The search looks for the biaxial strain in the (001) plane that brings the volume per atom of Ni3PtSi3Ge (Pm) to 13.63 Å³ within 0.02 Å³, using PBE calculations in VASP 6.6.1. Calculations can be run at -0.8, 0, +0.8 and +1.6 % and at no other settings.

The first run, at +0.8 %, gives 13.53 Å³. So far the value is too low. Given that stretching a crystal usually gives it more volume, +1.6 % is run next and produces 13.63 Å³. The result lies within the tolerance of the target, and the search stops after two runs.